### Determining the strain along [010] under uniaxial stress needed for a given volume per atom of KB2C6 (Amm2)

We wish to determine the strain along [010] under uniaxial stress that brings the volume per atom of KB2C6 (Amm2) to 14.063 Å³, to within 0.009 Å³. The calculations are made in VASP 6.6.1 with PBE. Only the settings 0, +0.5, +1 and +1.5 % are available for the calculations.

Our starting point is 0 %, which gives 14.045 Å³.
The current value is too low. From physics we expect the following: stretching a crystal usually gives it more volume. Following this, we continue with +1 % and obtain 14.144 Å³.
Since the results at 0 % and +1 % enclose the target, the next run is at +0.5 %, between the two. The result is 14.092 Å³.
This search finds no suitable setting. The target of 14.063 Å³ lies between the results of the neighbouring settings 0 % and +0.5 %, and both are outside the tolerance. The result of 0 %, 14.045 Å³, is the closer one. If we draw a straight line between the two results, it reaches the target at about +0.19 %.